Question: which of 12 crystals that contain antimony has a density of 4.7 g/cm³, within 0.2 g/cm³? The density is calculated with PBEsol in VASP 6.6.1, one candidate at a time. Candidates and their known mean atomic mass:

```
candidate            mean atomic mass (u)
AlIn4Sb2As3 (R3m)                      95
AlIn2Sb3 (C222_1)                     104
In4SbAs3 (Cm)                         101
InNi2CuSb (P3m1)                       84
TaNbSb4 (P2/m)                        127
In6Sb5As (Cm)                         114
Ga4SbP3 (Amm2)                         62
Cu3SbTeS3 (Cm)                         67
Ni2Pd7Sn2Sb (P-3m1)                   102
Sb2As2Te4SeS (Imm2)                   101
Al2In3BSb3P3 (P31m)                    72
In7SbAs6 (I-4m2)                       98
```

Among crystals that contain antimony, earlier results link the two properties. When the mean atomic mass is higher, the density is mostly higher. The choice follows this.

First candidate: Cu3SbTeS3, giving 5.3 g/cm³. The last result is too high. So a crystal with a lower mean atomic mass is next: Ga4SbP3, with 62 u. It gives 4.6 g/cm³. This crystal matches the target 4.7 g/cm³. The search stops after two runs.